Using VASP 6.6.1 with r2SCAN, we calculate the longitudinal speed of sound of 14 crystals of space group P-43m one at a time, until one reaches 5.407 km/s within 0.200 km/s. From earlier calculations, the mean nearest-neighbour distance of each candidate is already known. The values are listed below.

```
candidate  mean nearest-neighbour distance (Å)
Mg3CdTe4                                  2.80
Ge7C                                      2.24
Cd3PbTe4                                  2.89
Al4AsP3                                   2.38
Si4Ge3Sn                                  2.44
CdHg3Te4                                  2.84
Si3Sb4                                    2.63
Mg4TeSe3                                  2.61
MgHg3Te4                                  2.82
Ag4Br3Cl                                  2.64
GaAl3N4                                   1.90
In4Sb3As                                  2.74
Ge7Sn                                     2.50
Si5Sn3                                    2.47
```

Among crystals of space group P-43m, a larger mean nearest-neighbour distance has mostly gone together with a lower longitudinal speed of sound in earlier results. This helps us decide which candidate to try next.

The calculation for Ag4Br3Cl comes first and gives 2.685 km/s.

We are below the target, and a crystal with a smaller mean nearest-neighbour distance comes next: Ge7C, at 2.24 Å. Its result is 5.484 km/s.

Since this falls within the tolerance, this crystal is the answer, found after two runs.